We looked for a band gap of 1.2 eV, within 0.1 eV, among 11 crystals of space group P4/nmm that contain oxygen. One candidate at a time was calculated with LDA in SIESTA. Earlier calculations provide the formation energy for every candidate. These values are given in the following table.

| candidate | formation energy (eV/atom) |
|---|---|
| MoO3 | -2.2852 |
| MgSn2O3 | -1.8688 |
| Sb2POF | -1.0692 |
| SnPbO2 | -1.4174 |
| Sb2PIO | -0.6505 |
| YIO | -3.2552 |
| SnO | -1.5145 |
| CdSn2O3 | -1.2795 |
| LiInO2 | -1.9169 |
| MgO | -2.5512 |
| GeSnO2 | -1.4290 |

In earlier results for crystals of space group P4/nmm that contain oxygen, crystals whose formation energy is higher mostly have a smaller band gap. We rely on this trend when selecting candidates.

The first candidate was Sb2POF, with a band gap of 0.0 eV.

The value was too low. The next candidate, MgSn2O3, has a lower formation energy of -1.8688 eV/atom, and it gave 1.0 eV.

A linear estimate based on the last two results points to a formation energy of about -2.0287 eV/atom. The next candidate was therefore LiInO2, at -1.9169 eV/atom, which gave 1.2 eV.

The target was reached with LiInO2, at 1.2 eV.